The aim is to find the biaxial strain in the (001) plane at which the volume per atom of WMoSi3Ge (P4mm) reaches 13.49 Å³, within 0.04 Å³. This is determined with MACE-MPA-0 calculations in MACE 0.3.16. Runs are available at -2, -1, 0, +1 and +2 % and at no intermediate or further settings.

At 0 %, the first calculation gives 13.90 Å³. The result so far is too high. Since stretching a crystal usually gives it more volume, the next run used -1 %, which gave 13.69 Å³. The straight line through the two most recent results crosses the target at about -2.0 %. At -2 %, the nearest setting available, the result is 13.48 Å³. This is within the tolerance, so the search ends after three runs.